Here the goal is a bulk modulus of 208.23 GPa, to within 7.00 GPa, among 10 crystals of two elements. I did the calculations one by one with PBEsol in VASP 6.6.1. I collected the mean nearest-neighbour distance of the candidates from earlier calculations in this table:

| candidate | mean nearest-neighbour distance (Å) |
|---|---|
| AlRu (P2_13) | 2.4474 |
| SrH2 (Pnma) | 2.4491 |
| Na2Te (antifluorite) | 3.1338 |
| Ta2Nb3 (R-3m) | 2.8015 |
| Hg2Pt (P4/mmm) | 2.7844 |
| Cs2Se3 (Cmc2_1) | 2.8510 |
| NiPd (P-3m1) | 2.4990 |
| Li2Se (antifluorite) | 2.5750 |
| Mg2Sn (P6_3/mmc) | 2.9597 |
| NiS (zinc blende) | 2.1505 |

Earlier results for crystals of two elements suggest that the bulk modulus is mostly lower when the mean nearest-neighbour distance is larger. That guided my choice. For Mg2Sn, my first candidate, the bulk modulus is 46.90 GPa. That is too low. The next candidate has a smaller mean nearest-neighbour distance. It is AlRu, at 2.4474 Å, and it gives 204.85 GPa. So this is the crystal I was looking for.